# Shear strain between [100] and [010] required for a target mean nearest-neighbour distance in Ni3PtSi4 (Pm)

For Ni3PtSi4 (Pm), runs with PBE in CP2K were used to locate the shear strain between [100] and [010] that gives a mean nearest-neighbour distance of 2.308 Å ± 0.001 Å. The search is restricted to the computed settings, namely 0, +2.25, +4.5 and +6.75 %.

The run at 0 %, the first of the series, gives 2.319 Å. The search began at the end of the range of settings. That result exceeded the target, which leaves settings in only one direction. Accordingly, +2.25 % followed, with a result of 2.315 Å.

A straight line through the last two runs reaches the target at about +6.2 %. The nearest available setting is +6.75 %, which gives 2.303 Å. On a straight line through the last two results, the target lies at approximately +4.9 %. At +4.5 %, the closest available setting, the value is 2.309 Å. The result is close enough to 2.308 Å, so no further runs are needed. The search took four runs.

For reference, every run described above is collected in the table below, in chronological order.

```
strain (%)  mean nearest-neighbour distance (Å)
0                                         2.319
2.25                                      2.315
6.75                                      2.303
4.5                                       2.309
```